We determine, with PET-MAD-S 1.6 calculations in UPET, the thickness of a film with (110) faces that brings the mean nearest-neighbour distance of MgAu (CsCl type) to 2.79 Å within 0.01 Å. The available settings are limited to 4.7, 9.3, 14 and 18.7 Å.

The search begins at 4.7 Å, with a result of 2.77 Å. The value from the first run, at the end of the range, is too low. The search therefore continues on the one remaining side with 9.3 Å, which yields 2.79 Å. This run is within the tolerance, and the search concludes after two runs.